At which strain along [001] under uniaxial stress does the minimum direct gap of Ga3P2N (Cmc2_1) come to 1.587 eV, within 0.010 eV? Calculations with PBEsol in Quantum ESPRESSO 7.5 answer this. Runs are possible at 0, +0.8, +1.6 and +2.4 % and at no other setting.

The first run, at 0 %, gives 1.665 eV.

The starting setting sat at the edge of what is available, and the value it produced is too high. That leaves only settings on one side. Running +1.6 % next gives 1.506 eV.

From the last two runs, a linear estimate places the target near +0.78 %. The run at +0.8 %, the nearest available setting, gives 1.588 eV.

This is within the tolerance, so the search ends here after three runs.